For HfSeS (P3m1), the number of layers is sought at which the minimum direct gap equals 1.539 eV to within 0.004 eV. The minimum direct gap is calculated with PBE+D3(BJ) using the unnamed code. No settings other than 1, 2, 3 and 5 layers could be computed in this series.

The series began at 5 layers, with a result of 1.511 eV. Since the first run already sat at the end of the range and fell short of the target, the only settings left to test are on the opposite side. Setting 3 layers was taken next and gave 1.537 eV. The target is thus met within the tolerance, and the search concludes.